The question here is which biaxial strain in the (001) plane gives La (fcc) a Fermi velocity of 4.45 ×10⁵ m/s, within 0.02 ×10⁵ m/s, and we settled it with PBEsol calculations in the unnamed plane-wave code. The available runs are restricted to -2, -1, 0, +1 and +2 %, and intermediate settings were not computed.

The search began at 0 %, where the value is 4.66 ×10⁵ m/s. The value is above the target, but a single run gives no direction, so we tried −2 % next and obtained 4.84 ×10⁵ m/s. From a straight line through the two latest points, the target should lie at about +2.3 %. The closest setting, +2 %, gives 4.46 ×10⁵ m/s. This lies within the tolerance around the target of 4.45 ×10⁵ m/s, so the search ends after three runs.